A search among crystals of space group R3m for a chosen minimum direct gap

My question here is which of 10 crystals of space group R3m reaches a minimum direct gap of 0.95 eV, with a tolerance of 0.10 eV. I answered it by calculating candidates one after another with PW91 in SIESTA 5.4.2. Before these calculations, I relaxed the structures with a different method, PBE.

I list here the mean atomic mass of the candidates, a quantity already available for all of them.

| candidate | mean atomic mass (u) |
|---|---|
| Ga4As3P | 66.8 |
| SiC3 | 16.0 |
| NaHClF | 19.6 |
| Al3GaInAs5 | 64.0 |
| AlInCdO4 | 45.5 |
| Si4Ge | 37.0 |
| Ga5As2P3 | 59.1 |
| SrCaTeS | 71.8 |
| Tl3SbTe3 | 159.7 |
| Al3GaInN5 | 33.6 |

In earlier results for crystals of space group R3m, the mean atomic mass and the minimum direct gap have mostly moved in opposite directions, a higher mean atomic mass going with a smaller minimum direct gap. I follow this trend in picking the next candidate. I began with Al3GaInAs5, for which the minimum direct gap comes out as 0.40 eV. As the value is too low, I went on to AlInCdO4, whose mean atomic mass of 45.5 u is lower. The calculation gives 1.05 eV. This is the crystal I was looking for, so the search ends here, after two runs.